Target: a mean nearest-neighbour distance of 2.9902 Å within 0.0200 Å, among 10 crystals that contain antimony. Each candidate is calculated in turn with PET-OMat-S+D3(BJ) in UPET.

Candidates and their known mean atomic mass:

| candidate | mean atomic mass (u) |
|---|---|
| Y3Al3InSbN8 (Pm) | 44 |
| AlGa3Bi2Sb2 (C2) | 112 |
| NaSbN2 (R-3m) | 43 |
| Al12BiSb2As3P6 (P1) | 49 |
| GaIn2Sb3 (Cc) | 111 |
| GaInSb2 (Pmc2_1) | 107 |
| TaFeSb (half-Heusler) | 120 |
| MgAlSbTe (R3m) | 75 |
| ScSb3Te2Se4 (R3m) | 98 |
| Sb4Te5Se (P2/m) | 120 |

For crystals that contain antimony, earlier results link a higher mean atomic mass mostly to a larger mean nearest-neighbour distance. The choice of candidates follows this. For GaInSb2, the first candidate, mean nearest-neighbour distance is 2.7004 Å. Since the result falls short, the next pick has a higher mean atomic mass: Sb4Te5Se at 120 u, yielding 3.0038 Å. Match found after two runs: this crystal meets 2.9902 Å within tolerance.